The question was which of 8 crystals that contain lead had an elastic constant C13 of 87.9 GPa, within 4.0 GPa. We calculated the elastic constant C13 one candidate at a time, with LDA in the unnamed plane-wave code.

Earlier calculations gave the mean nearest-neighbour distance of each candidate. The table lists them.

| candidate | structure | mean nearest-neighbour distance (Å) |
|---|---|---|
| TiRuPb2O6 | P4/mmm | 2.0903 |
| SrSn2PbO6 | P4/mmm | 2.1766 |
| TaPbS2 | P6_3/mmc | 2.5520 |
| Ag2GePbO4 | P-3m1 | 2.0681 |
| CaTi2PbO6 | P4/mmm | 2.0673 |
| Si2Pb3C | I-4m2 | 2.4945 |
| NbPbS2 | P6_3/mmc | 2.5514 |
| CaSn2PbO6 | P4/mmm | 2.1606 |

The choice followed earlier results for crystals that contain lead. In these, the elastic constant C13 was mostly lower where the mean nearest-neighbour distance was larger.

Ag2GePbO4 was calculated first. The elastic constant C13 was 107.0 GPa.

The result was above the target. We chose SrSn2PbO6, whose mean nearest-neighbour distance was larger at 2.1766 Å. It gave 98.0 GPa.

Too high. The next candidate needed a larger mean nearest-neighbour distance. NbPbS2 had 2.5514 Å and gave 29.6 GPa.

That was too low. So a crystal with a smaller mean nearest-neighbour distance came next: Si2Pb3C, with 2.4945 Å. It gave 47.6 GPa.

The search ended without a match. The results so far and the search rule put the wanted mean nearest-neighbour distance between 2.1766 Å and 2.4945 Å. No untried candidate lay in that range. The closest result was that of SrSn2PbO6, at 98.0 GPa.